Calculations with PBE in VASP are used to determine the biaxial strain in the (001) plane at which SrRuO3 (I4/mcm) reaches a density of 6.37 g/cm³, allowing a deviation of 0.02 g/cm³. Calculations are available only at -1, 0, +1 and +2 %, so the answer can be given only in terms of these settings.

The first setting tried is 0 %, which gives 6.32 g/cm³. The present value is too low. Given that stretching a crystal usually lowers its density, the appropriate step is towards -1 %, and the run at that setting returned 6.40 g/cm³. The search ends without a setting that meets the tolerance. The target of 6.37 g/cm³ lies between the results at the neighbouring settings -1 % and 0 %, yet neither comes close enough, the nearer being -1 % with 6.40 g/cm³. A straight line between the two results would reach the target at about -0.6 %.